Finding the thickness of a film with (100) faces that gives HfNi2Si2 (I4/mmm) a chosen mean nearest-neighbour distance

The question is at which thickness of a film with (100) faces the mean nearest-neighbour distance of HfNi2Si2 (I4/mmm) reaches 2.3436 Å, within 0.0009 Å. Calculations with PET-OMat-S in UPET answer it. Only the settings 3.7, 5.6, 7.4 and 9.3 Å are available for runs.

The first run, at 7.4 Å, gives 2.3462 Å. The value is too high. One run gives no direction. The second run, at 9.3 Å, yields 2.3552 Å. The search went the wrong way. Going to the other side, at 5.6 Å, gives 2.3435 Å. The result matches the target of 2.3436 Å within the tolerance. The search stops after three runs.